Which biaxial strain in its plane brings the mean nearest-neighbour distance of HfO2 (single layer) to 2.1268 Å? We accept anything within 0.0020 Å. To find out, we run PBE in GPAW. The catch is that runs exist for -1.2, 0, +1.2 and +2.4 % and for nothing in between.

Start with 0 %. The value comes out at 2.1153 Å. The value came out too low. What we know is that stretching a crystal usually moves its atoms apart. So +2.4 % is the sensible next step. It gives 2.1390 Å.

The last two runs define a straight line. That line reaches the target around +1.2 %. So we go to +1.2 %, which gives 2.1269 Å. This meets the target 2.1268 Å within the tolerance. No more runs are needed.